HSE06@PBE calculations in GPAW 26.7.0 are used to identify, among 9 crystals of space group R3 that contain phosphorus, a crystal whose minimum direct gap equals 1.42 eV within 0.20 eV. One candidate is calculated at a time. All calculations were carried out on structures previously relaxed with PBE.

Known values of the mean atomic mass are given for all candidates in the following table.

| candidate | mean atomic mass (u) |
|---|---|
| Li2TaPO6 | 32 |
| Sn3PO4F3 | 46 |
| In6AsP5 | 77 |
| Al6AsP5 | 33 |
| InB2P3 | 38 |
| Li2NbPO6 | 23 |
| Al2InP3 | 44 |
| Ga2InP3 | 58 |
| Ga6AsP5 | 54 |

In previous results for crystals of space group R3 that contain phosphorus, the mean atomic mass and the minimum direct gap tend to move in opposite directions, so a higher mean atomic mass is taken to indicate a smaller minimum direct gap when candidates are selected. Calculation of the first candidate, Al6AsP5, gives 2.99 eV. As the result is too high, Sn3PO4F3 is calculated next, its mean atomic mass of 46 u being higher. It yields 5.02 eV. This result for Sn3PO4F3 runs counter to the rule of thumb, so the mean atomic mass cannot be the sole determining factor. The search continues with the remaining candidates. A higher mean atomic mass is sought next because the value is too high, and In6AsP5, with a mean atomic mass of 77 u, gives 0.92 eV. Since this result is too low, a crystal with a lower mean atomic mass is selected next: Ga2InP3, with 58 u, which gives 1.53 eV. With this value, the target of 1.42 eV is reached, and this crystal was taken as the answer after four runs.